The task is to find, among 13 crystals of space group P3m1 that contain sulfur, one with a longitudinal speed of sound of 4.99 km/s ± 0.10 km/s. Candidates are calculated one by one with PBEsol in VASP.

The mean atomic mass of each candidate is already known:

<table>
<tr><th>candidate</th><th>mean atomic mass (u)</th></tr>
<tr><td>Zn2BeSeS2</td><td>47</td></tr>
<tr><td>Zn2Cd2SeS3</td><td>66</td></tr>
<tr><td>Zn2BeSe2S</td><td>55</td></tr>
<tr><td>Mg3TeSeS</td><td>52</td></tr>
<tr><td>MgCd2S3</td><td>58</td></tr>
<tr><td>Zn2CdS3</td><td>57</td></tr>
<tr><td>Mg3Se2S</td><td>44</td></tr>
<tr><td>Hg6Te3Se2S</td><td>148</td></tr>
<tr><td>MgZnCd4S6</td><td>61</td></tr>
<tr><td>Hg3SeS2</td><td>124</td></tr>
<tr><td>Zn2Be2SeS3</td><td>40</td></tr>
<tr><td>MgZnS2</td><td>38</td></tr>
<tr><td>Mg3HgSeS3</td><td>56</td></tr>
</table>

The candidates are crystals of space group P3m1 that contain sulfur. In earlier results for such crystals, a higher mean atomic mass mostly went with a lower longitudinal speed of sound. This rule guides the search. The first calculation, for Zn2Cd2SeS3, gives 4.42 km/s. Since this falls short of the target, the search moves to a lower mean atomic mass. Mg3Se2S has 44 u and gives 4.98 km/s. This is the crystal that was sought. The search ends.